We sought, among 11 crystals that contain nitrogen, a crystal with a Debye temperature of 708 K to within 20 K. Candidates were calculated one after another with PBEsol using VASP 6.6.1. The known values of the mean atomic mass for the candidates are given in the following table.

```json
[
  {"candidate": "Sr3CaZn2N4 (Amm2)", "mean atomic mass (u)": 49},
  {"candidate": "Al3InN4 (P-43m)", "mean atomic mass (u)": 31},
  {"candidate": "Y3Sc2InN6 (P-3m1)", "mean atomic mass (u)": 46},
  {"candidate": "ScAlInN3 (P3m1)", "mean atomic mass (u)": 38},
  {"candidate": "Al6PN5 (P31m)", "mean atomic mass (u)": 22},
  {"candidate": "GaAlN2 (Cm)", "mean atomic mass (u)": 31},
  {"candidate": "Al2GaBN4 (I-42m)", "mean atomic mass (u)": 24},
  {"candidate": "AlGaInN3 (P2_1)", "mean atomic mass (u)": 42},
  {"candidate": "MgTiIn2N4 (P-6m2)", "mean atomic mass (u)": 45},
  {"candidate": "Al2GaIn3N6 (P3m1)", "mean atomic mass (u)": 46},
  {"candidate": "ZnMoN2 (P6_3/mmc)", "mean atomic mass (u)": 47}
]
```

Earlier results for crystals that contain nitrogen show that those with a higher mean atomic mass mostly have a lower Debye temperature. This trend was used to guide the choice among the candidates.

For Al2GaBN4, the first candidate, the calculation yields 924 K.

As the result exceeds the target, we turned to a crystal with a higher mean atomic mass, namely ScAlInN3 (38 u), which yields 695 K.

This agrees with the target of 708 K within the tolerance, so this crystal is the one sought, identified after two runs.